Among 10 crystals of space group Pmmm, we looked for one with a volume per atom of 14.7 Å³, within 0.2 Å³. The volume per atom was calculated with PBEsol in Quantum ESPRESSO 7.5, candidate by candidate.

For each candidate, the mean atomic mass was known in advance. The table gives it.

\begin{tabular}{lr}
\hline
candidate & mean atomic mass (u) \\
\hline
ZrGe3O8 & 36.43 \\
TaCoAgRu & 112.21 \\
ZrTi3O8 & 30.23 \\
CdFeTeO & 77.96 \\
MnFe2Ni3 & 57.12 \\
Ti2NbN3 & 38.44 \\
HfNb2WO8 & 56.34 \\
PtIrWMo & 166.77 \\
HfWO4 & 71.05 \\
SrCaMn2O5 & 35.29 \\
\hline
\end{tabular}

The choice followed earlier results for crystals of space group Pmmm. In these, the volume per atom was mostly larger where the mean atomic mass was higher. First came HfWO4. Its volume per atom was 11.8 Å³. That was too low. So a crystal with a higher mean atomic mass came next: TaCoAgRu, with 112.21 u. It gave 14.1 Å³. The value fell short, so we moved to a higher mean atomic mass. PtIrWMo, at 166.77 u, gave 14.8 Å³. The crystal matched the target. We stopped here.